How the pressure changes the minimum direct gap of Si3Ge3N8 (Pm)

We want the minimum direct gap of Si3Ge3N8 (Pm) to equal 3.53 eV, within 0.02 eV. The setting we vary is the pressure. Each run is a PBEsol calculation in VASP 6.6.1. Only the following settings can be chosen for a run: 0, 2, 4 and 6 GPa.

We begin at 2 GPa. The first run gives 3.41 eV. The result is below the target. We do not yet know the direction to move. We try 6 GPa and get 3.58 eV.

Let us use a straight line through the last two results. It suggests about 4.8 GPa. The closest setting we can run is 4 GPa. The result there is 3.50 eV. The search ends without a match. The target is 3.53 eV. It lies between the results for 4 GPa and 6 GPa, which are neighbouring settings. Neither result is within the tolerance. 4 GPa comes closest, with 3.50 eV. By linear interpolation, the target would be reached at about 4.7 GPa.